We searched 13 crystals of space group P1 for one with a shear modulus of 69.35 GPa, within 2.00 GPa. Each candidate was calculated in turn with PET-MAD-S 1.6+D3(BJ) in UPET. Earlier calculations provide the volume per atom for all candidates. The table lists them.

```
candidate      volume per atom (Å³)
Al4Cu4TeSe3S4                20.197
HfTiBrCl7                    26.735
Al2Ga8Sb6As3P                25.656
Ga6In6Sb9As2P                29.458
Zr2Zn4SiGeN8                 11.990
TaNb2VO10                    13.346
Zr2Br5Cl3                    30.593
Zr2Br7Cl                     31.613
Mg2Ag4Ge2Te7S                29.929
Sc5Ga2InN8                   12.956
ZrHfBr7Cl                    31.652
ZrSn3Se3S5                   24.180
Y2AlGa2InN6                  13.602
```

Earlier results for crystals of space group P1 show that those with a larger volume per atom mostly have a lower shear modulus. We used this to guide the choice. The first candidate is Y2AlGa2InN6. Its shear modulus is 62.12 GPa. The result falls short of the target. Zr2Zn4SiGeN8, with its smaller volume per atom of 11.990 Å³, gives 70.68 GPa. Its value matches 69.35 GPa within the tolerance, so this crystal is the one we looked for.